This entry searches for the biaxial strain in the (100) plane at which TiRu2Mo (P4/mmm) has a density of 9.68 g/cm³, within 0.02 g/cm³. All runs use r2SCAN in VASP 6.6.1. Runs are available only at -1.6, -0.8, 0, +0.8 and +1.6 %.

At 0 %, the first run gives 9.87 g/cm³. The value so far is too high. Since stretching a crystal usually lowers its density, the next setting is +1.6 %. It gives 9.68 g/cm³. That is close enough to 9.68 g/cm³. Search done after two runs.